Here are 8 crystals that contain lutetium. We want one whose elastic constant C12 comes to 53 GPa, within 4 GPa. Candidates are calculated one after another with PBEsol in GPAW. Each candidate's formation energy is already known from past calculations. The table gathers them in one place.

| candidate | formation energy (eV/atom) |
|---|---|
| LaLuO3 (P-6m2) | −3.26 |
| LuBi (rock salt) | −0.76 |
| LuZrHf2 (P-6m2) | 0.03 |
| LuGaIn2 (P4/mmm) | −0.42 |
| Lu2Si2O7 (Fd-3m) | −3.17 |
| Lu2MgIn (Heusler) | −0.28 |
| LiLuCu2 (Heusler) | −0.05 |
| LaLuO3 (P-3m1) | −3.44 |

Earlier results for crystals that contain lutetium show a pattern. Those with a higher formation energy mostly have a lower elastic constant C12. That helps steer the search.

1. Starting with LiLuCu2, we get 65 GPa.
2. That is too high, so the next candidate should have a higher formation energy. The choice is LuZrHf2, whose formation energy is 0.03 eV/atom. It gives 54 GPa.

The result falls within the tolerance. This is the crystal the search set out to find.